For BP (wurtzite), the task is to tune the thickness of a film with (10-10) faces until the minimum direct gap is 1.749 eV, within 0.020 eV. Each setting is calculated with PBE in GPAW 26.7.0. The calculations can be done at 8.3, 11.1, 13.9 and 16.6 Å and at no other settings.

The first run, at 13.9 Å, gives 1.460 eV.

The result falls short of the target, but one run alone cannot show which way to move. We therefore ran 8.3 Å, which gives 1.763 eV.

This result is inside the tolerance, so the search is complete.